SiSn (P3m1), volume per atom. Want 28.5 Å³, within 0.1 Å³. Will scan biaxial strain in the (0001) plane. PBE calculations in VASP. We can compute at -1.5, 0, +1.5 and +3 % and at no other settings.

First calculation at +3 % gives 29.1 Å³. So far the value is too high. We know that stretching a crystal usually gives it more volume. That points to 0 %, which gives 27.9 Å³. From a straight line through the last two results: about +1.5 %. Nearest setting, +1.5 %, gives 28.5 Å³. Close enough to 28.5 Å³. Search done after three runs.